The aim is a crystal among 10 crystals that contain potassium whose maximum zone-centre phonon frequency without LO shift is 534.44 cm⁻¹, within 20.00 cm⁻¹. The maximum zone-centre phonon frequency without LO shift is obtained with PBEsol in VASP 6.6.1 for one candidate after another.

Earlier calculations provide the bulk modulus of all candidates. They are listed here.

```
candidate,structure,bulk modulus (GPa)
K2NaAlF6,Fm-3m,50.26
KLaZr2O6,Pmm2,143.98
KLuTe2,R-3m,31.01
K4Br3Cl,Im-3m,19.28
KLiTe,P4/nmm,21.21
KSr2AsCl2,P-6m2,26.57
K3As,P6_3/mmc,14.25
KCuS2,Cmcm,20.05
KYTe2,R-3m,30.06
KCdF3,cubic perovskite,63.15
```

Among crystals that contain potassium, a higher bulk modulus has mostly gone with a higher maximum zone-centre phonon frequency without LO shift in earlier results. The search uses this to pick the next candidate.

The first candidate is K3As, with a maximum zone-centre phonon frequency without LO shift of 140.32 cm⁻¹. Too low, so the search moves to a higher bulk modulus. KCdF3, with 63.15 GPa, gives 437.48 cm⁻¹. The target lies above this value, so KLaZr2O6, at a higher bulk modulus of 143.98 GPa, is calculated next: 747.08 cm⁻¹. Closest result: KCdF3, with 437.48 cm⁻¹. According to the results and the search rule, the wanted bulk modulus lies between 63.15 GPa and 143.98 GPa. None of the untried candidates has a value there.